The aim is to find the share of As replaced by Sb at which ZnGaAsS (R3m) has a volume per atom of 23.497 Å³, within 0.200 Å³. Each run is a PBEsol calculation in the unnamed plane-wave code. The search is limited to the settings 0, 33.3, 66.7 and 100 %, since runs are possible there and nowhere else.

The first setting is 33.3 %, and it gives 21.980 Å³. The value lies below the target. Since the direction is not yet known, a second run follows at 0 %. It gives 21.021 Å³. Drawing a straight line through the last two results puts the target near 86 %. The next run is at 100 %, the nearest setting available, and gives 24.033 Å³. A linear estimate from the last two runs points to about 82 %. The closest setting on offer is 66.7 %. It gives 22.985 Å³. The target of 23.497 Å³ lies between the results for 66.7 % and 100 %, which are neighbouring settings. Neither result is within the tolerance. The closer one is 66.7 %, with 22.985 Å³. A straight line between the two results reaches the target at about 83 %.

The runs above are gathered in one table, in the order of calculation.

```
share replaced (%)  volume per atom (Å³)
33.3                              21.980
0                                 21.021
100                               24.033
66.7                              22.985
```